# Selecting from crystals of space group R3m that contain phosphorus a crystal with a required elastic constant C11

The target is an elastic constant C11 of 118.25 GPa, within 2.00 GPa, among 11 crystals of space group R3m that contain phosphorus. Calculations with GFN1-xTB in tblite 0.8.0 were done for one candidate at a time. The volume per atom of each candidate is already known from earlier calculations and is listed in the table below.

| candidate | volume per atom (Å³) |
|---|---|
| Al5P4N | 19.812 |
| Al5B2As5P2 | 19.107 |
| Al3GaAs3P | 22.047 |
| In5As3P2 | 27.402 |
| Ga5SbAs3P | 24.654 |
| Al4SbAsP2 | 22.184 |
| Ga2AsP | 23.160 |
| In4As3P | 27.677 |
| Al5As3P2 | 21.490 |
| Al3GaInP5 | 22.562 |
| Al4GaAs4P | 21.990 |

For crystals of space group R3m that contain phosphorus, earlier results suggest that a larger volume per atom usually goes with a lower elastic constant C11. This trend helped to decide which candidate to try next. I began with Ga5SbAs3P, which gives 94.36 GPa. The value is below the target, so the next candidate has a smaller volume per atom. This is Al5P4N (19.812 Å³), which gives 125.39 GPa. A linear estimate based on the last two results suggests a volume per atom of about 20.926 Å³. Of the remaining crystals, Al5As3P2 (21.490 Å³) lies nearest to this, and its result is 119.26 GPa. This is close enough to 118.25 GPa to meet the tolerance, so this crystal is the one that was wanted.